## Search for a target maximum zone-centre phonon frequency without LO shift among crystals of space group I4/mmm that contain vanadium

Which of 14 crystals of space group I4/mmm that contain vanadium comes to a maximum zone-centre phonon frequency without LO shift of 229 cm⁻¹, within 10 cm⁻¹, was determined through successive PBEsol calculations in the unnamed plane-wave code, one candidate per run. The volume per atom of each candidate is known from earlier calculations and is listed in the following table.

```
candidate,volume per atom (Å³)
V2Ga,13.45
V2In,15.54
V7Cu,12.77
V7Ni,12.56
V7Mn,12.50
Ti2VCN2,9.14
V2Pb3O7,12.48
V3Pd2,13.60
Nb7V,16.97
V2Al,13.82
V7Ru,12.88
VSi3,12.72
V4W3,14.08
V7Co,12.43
```

In earlier results for crystals of space group I4/mmm that contain vanadium, the maximum zone-centre phonon frequency without LO shift mostly falls as the volume per atom rises, and this relation guided which candidate came next. Starting with V2Al, the calculation gives a maximum zone-centre phonon frequency without LO shift of 354 cm⁻¹. Since the value exceeds the target, the next candidate is V2In, whose volume per atom is larger at 15.54 Å³. Its result is 298 cm⁻¹. The value being too high, the search turns to Nb7V, which has a larger volume per atom (16.97 Å³). Its calculated value is 229 cm⁻¹. This crystal is therefore the one that was sought, and the search ended there.